At what thickness of a hydrogen-capped film with (110) faces does the ionisation energy of SiGe (zinc blende) reach 5.747 eV, within 0.030 eV? Calculations with PBE0@PBE in GPAW 26.7.0 answer the question. These calculations start from structures relaxed with PBEsol. The calculations could be run only at 3.9, 5.9, 7.9 and 9.8 Å.

The search begins at 5.9 Å, which gives 5.404 eV. The value is too low. One run cannot tell us the direction, so we try 9.8 Å next. The result is 5.184 eV. Wrong direction, then. The search switches to the other side, at 3.9 Å, which yields 5.733 eV. This result is close enough to the target of 5.747 eV. The search is over after three runs.